Al2NiPt (Pmn2_1): choosing the biaxial strain in the (100) plane to obtain a given density

To find the biaxial strain in the (100) plane that brings the density of Al2NiPt (Pmn2_1) to 9.014 g/cm³ within 0.009 g/cm³, a series of MACE-MPA-0 calculations was run in MACE 0.3.16. Calculations are, however, available only at 0, +0.5, +1 and +1.5 %, so the answer must be drawn from these settings alone.

We begin at 0 %, which gives 9.085 g/cm³. Because stretching a crystal usually lowers its density, a value that is too high indicates which side of the range to explore. The next run, at +1 %, yields 8.994 g/cm³. Since 0 % and +1 % bracket the target, +0.5 %, lying between them, is tried next and yields 9.039 g/cm³. Thus no available setting reproduces the target of 9.014 g/cm³ to within the tolerance. It lies between the values obtained for the adjacent settings +0.5 % and +1 %. The closer is +1 %, with 8.994 g/cm³, and interpolating in a straight line between the two gives about +0.78 %.